**Finding the share of Si replaced by Ge that gives CdSiAsP (Cc) a target band gap**

For CdSiAsP (Cc) we ask which share of Si replaced by Ge gives a band gap of 0.6 eV within 0.1 eV. The answer comes from a series of r2SCAN calculations carried out in VASP. Our choice is restricted to 0, 25, 50, 75 and 100 %, because these are the only settings at which a run can be done.

The first run, at 50 %, gives 1.2 eV. The value is above the target, but one run does not show the direction. So we try 75 %, which gives 0.9 eV. Drawing a straight line through the last two points, we expect the target at about 100 %. At 100 %, the nearest setting we can use, the result is 0.6 eV. This is close enough to 0.6 eV, so the search is complete after three runs.